To determine which of 14 crystals of space group I-4 has a band gap of 0.802 eV (tolerance 0.100 eV), successive WC calculations were performed in Quantum ESPRESSO 7.5, one candidate at a time. The geometries were taken from earlier relaxations performed with PBEsol. Below, the candidates are listed together with their previously known mean atomic mass.

```
candidate,mean atomic mass (u)
WMoPb2O8,68.52
ZrSnSe4,87.64
ZrSnS4,56.36
ZrHfTiSiO8,39.47
RbLaAu4O8,81.45
In2HgSe4,106.59
In2HgS4,79.78
HgAl2Se4,81.49
LiGeBO4,22.05
In2HgTe4,134.38
Ga2CdGeN4,47.56
ZrHfTiGeO8,43.18
ZrHfGe2O8,45.25
LiGeBSe4,58.04
```

Earlier data for crystals of space group I-4 suggest that the mean atomic mass and the band gap vary in opposite directions: where the mean atomic mass is higher, the band gap is mostly smaller. The choice of candidates followed this pattern.

We began with RbLaAu4O8, for which the band gap was calculated to be 1.498 eV. To lower the value, a candidate with a higher mean atomic mass was selected. ZrSnSe4, with 87.64 u, gave 0.817 eV. This crystal thus satisfies the target of 0.802 eV and concludes the search.